The aim is to find, among 9 crystals that contain gallium, a crystal whose transverse speed of sound is 2.965 km/s to within 0.070 km/s. Candidates were calculated one after another using r2SCAN in the unnamed code. The mean nearest-neighbour distance of each candidate is known from earlier calculations and is listed in the table below.

```
candidate   structure  mean nearest-neighbour distance (Å)
AlGa2N3         I-4m2                                 1.92
GaIn2As2P        P3m1                                 2.51
AlGaInN3           Cm                                 1.94
GaIn5N6          Pmm2                                 2.09
GdGa3O6          C2/m                                 1.90
AlGaHgSe2        C2/m                                 2.70
Ga2GeO5          C2/c                                 1.82
ScGaCu2O4       P-3m1                                 1.89
LaGa2Ag3O6       C2/m                                 2.07
```

Earlier results for crystals that contain gallium show that those with a larger mean nearest-neighbour distance mostly have a lower transverse speed of sound. This tendency guides the choice of the next candidate. The value obtained for GdGa3O6, the starting candidate, is 3.192 km/s. To lower the result, a candidate with a larger mean nearest-neighbour distance is needed. AlGaInN3, at 1.94 Å, gives 4.068 km/s. The result for AlGaInN3 does not follow the expected trend and moves away from the target. The mean nearest-neighbour distance is therefore only a partial guide, and further candidates are considered. As the result exceeds the target, the search moves to a larger mean nearest-neighbour distance. The next candidate, GaIn5N6 (2.09 Å), yields 2.998 km/s. This crystal meets the target within the tolerance and is the one sought.